The band gap of LuAlO3 (R32) should come to 5.025 eV, within 0.070 eV. I searched for the share of Al replaced by Ga that does this, using HSE06 in VASP 6.6.1. The structures were relaxed with PBE before these calculations. The calculations can only be done at 0, 25, 50, 75 and 100 %, so those are the values to pick from.

I began with a run at 100 %. It came out at 4.796 eV. The value from the first run was too low, and that run already used an extreme setting. So the search can only go one way. 75 % comes next and gives 4.992 eV. This lies within the tolerance of the target. The search took two runs.